Finding a crystal with a given band gap among crystals that contain oxygen

This example searches among 9 crystals that contain oxygen. The goal is a band gap of 2.4 eV, within 0.1 eV. Each run calculates one candidate with PBE in VASP 6.6.1. We already know the formation energy of every candidate from earlier calculations. The values are as follows.

| candidate | structure | formation energy (eV/atom) |
|---|---|---|
| Ga2CuO4 | spinel | -1.4122 |
| NaTi4BiO8 | R3m | -2.4051 |
| ZrSnPb2O6 | Fm-3m | -1.9334 |
| MgZn4SnO6 | P3m1 | -1.5306 |
| LiFeO2 | R3m | -1.4516 |
| Hf3GeO8 | Cmmm | -3.0134 |
| SrCaRu2O6 | Fm-3m | -1.7380 |
| ZrHf2MoO8 | Amm2 | -2.9999 |
| Lu4NbAlO10 | Cc | -3.3262 |

What do earlier results tell us? For crystals that contain oxygen, the band gap is mostly smaller when the formation energy is higher. We pick candidates with this in mind.

For MgZn4SnO6, the first candidate, we get 0.2 eV. The value is below the target. The next candidate should have a lower formation energy. We take ZrHf2MoO8, whose formation energy is -2.9999 eV/atom. The result is 0.8 eV. The value falls short of the target. Next is Lu4NbAlO10, with a lower formation energy, namely -3.3262 eV/atom. The calculation gives 3.6 eV. A straight line through the last two results puts the target at a formation energy of about -3.1864 eV/atom. Of the crystals left, Hf3GeO8 comes nearest, with -3.0134 eV/atom. It gives 2.4 eV. This matches the target of 2.4 eV, so this crystal is the answer.